Target minimum direct gap within a set of crystals of space group Fd-3m

This section searches 9 crystals of space group Fd-3m for one with a minimum direct gap of 2.796 eV within 0.100 eV. Each candidate's minimum direct gap is calculated in turn with PBEsol, using FLEUR. The geometries used here are not relaxed with the same method as the properties. They come from an earlier relaxation with PBE.

The search is guided by the mean atomic mass, which is already known for all candidates:

```
candidate,mean atomic mass (u)
PtS2,86.40
Y2Zr2O7,42.93
Cd2Sb2O7,52.76
Y2Hf2O7,58.80
Sn3N4,58.88
Y2Ti2O7,35.05
SnS2,60.94
LiRhO2,35.46
TiO2,26.62
```

For crystals of space group Fd-3m, previous results indicate that the minimum direct gap is mostly smaller where the mean atomic mass is higher, and the search makes use of this. A first calculation, for Sn3N4, returns 0.177 eV. The value falls short of the target, so the next candidate should have a lower mean atomic mass. TiO2, at 26.62 u, gives 3.217 eV. Linear estimate from the last two results: mean atomic mass about 31.09 u. Closest remaining candidate: Y2Ti2O7, at 35.05 u. Result: 2.785 eV. The result is within tolerance of the target, which identifies this as the crystal sought.